**Search over biaxial strain in the (0001) plane for a wanted mean nearest-neighbour distance of CoTe (NiAs type)**

Which biaxial strain in the (0001) plane gives CoTe (NiAs type) a mean nearest-neighbour distance of 2.640 Å within 0.002 Å? Runs with PBE in CP2K answer this. Runs are possible only at -1.5, -0.75, 0, +0.75 and +1.5 %.

Starting at -0.75 %, the result is 2.634 Å. Current value: too low. Because stretching a crystal usually moves its atoms apart, the search moves to +0.75 % and obtains 2.655 Å.

A straight line through the last two results points to about -0.32 %. The nearest setting, 0 %, gives 2.644 Å. The available settings cannot reach 2.640 Å within tolerance. It falls between the results for the neighbours -0.75 % and 0 %, of which 0 % is nearer at 2.644 Å. Linear interpolation suggests a setting of about -0.30 %.